### Selection among crystals of space group Amm2 of a crystal with a prescribed maximum zone-centre phonon frequency without LO shift

One of 15 crystals of space group Amm2 with a maximum zone-centre phonon frequency without LO shift of 637 cm⁻¹, within a tolerance of 30 cm⁻¹, is sought. The candidates are calculated in turn with PET-OMAD-S, using UPET. Earlier calculations provide the mean nearest-neighbour distance for every candidate. These values are collected in the following table.

```
candidate    mean nearest-neighbour distance (Å)
Ti2NbCN2                                   2.120
Cs2HgGeCl6                                 2.762
TiTaNbN3                                   2.172
GaIn3Sb3As                                 2.688
V3B2C                                      1.872
TaW2CN2                                    2.178
Ti3WSi8                                    2.477
IrMoO5                                     1.881
Ag7Au2Sn3                                  2.872
Ta3WMo2                                    2.715
Li2Nb3TeS6                                 2.472
MoPbO5                                     1.927
ZrTi2NbSi8                                 2.509
Be7HgTe2Se6                                2.267
Si5Pb3                                     2.493
```

Earlier results for crystals of space group Amm2 show that those with a larger mean nearest-neighbour distance mostly have a lower maximum zone-centre phonon frequency without LO shift. This is used to guide the choice of candidates. The calculation is first performed for TiTaNbN3, yielding a maximum zone-centre phonon frequency without LO shift of 571 cm⁻¹. This result is too low, so a crystal with a smaller mean nearest-neighbour distance is taken next: Ti2NbCN2, with a mean nearest-neighbour distance of 2.120 Å. It gives 663 cm⁻¹. With this, the crystal that was sought has been found.